The task is to find the strain along [100] under uniaxial stress at which the volume per atom of Sn2SeS (P4/mmm) reaches 26.503 Å³, within 0.010 Å³. This is answered by calculations with PBE in the unnamed code. Runs are possible at -1.6, -0.8, 0, +0.8 and +1.6 %, and at no intermediate or other setting.

The search begins at 0 %, where the result is 26.414 Å³. With the value too low, the choice of the next setting follows from physics: stretching a crystal usually gives it more volume. The run at +0.8 % gives 26.499 Å³. The result agrees with the target of 26.503 Å³ within the tolerance, so the search is complete after two runs.